We look for the thickness of a film with (110) faces at which InN (zinc blende) has an electron affinity of 4.596 eV, within 0.010 eV. The runs use PBEsol in GPAW. We can only run the calculations at 5.3, 7.1, 8.8 and 10.6 Å.

The first run, at 8.8 Å, gives 4.795 eV. Above target. With only one run the direction is unclear, so we test 10.6 Å, which gives 4.836 eV. That moved away from the target. The next run is on the other side, at 7.1 Å. It gives 4.686 eV. The change was in the right direction but too small. A run further on, at 5.3 Å, gives 4.595 eV. That is close enough to 4.596 eV. The search stops after four runs.